### Worked solution: matching the volume per atom of BeCdSi2As4 (I-4) by choice of strain along [001] under uniaxial stress

Problem: at which strain along [001] under uniaxial stress does the volume per atom of BeCdSi2As4 (I-4) reach 21.179 Å³, within 0.008 Å³? I answer this with WC calculations in GPAW. Only the following settings can be computed: -2.25, -1.5, -0.75 and 0 %.

I start at 0 %, which gives 21.231 Å³.

The result is too high. I know that stretching a crystal usually gives it more volume, so the next setting is −0.75 %. It gives 21.177 Å³.

The result lies within the tolerance, and I end the search.

I estimate by interpolation between the runs that exactly 21.179 Å³ corresponds to about −0.722 %.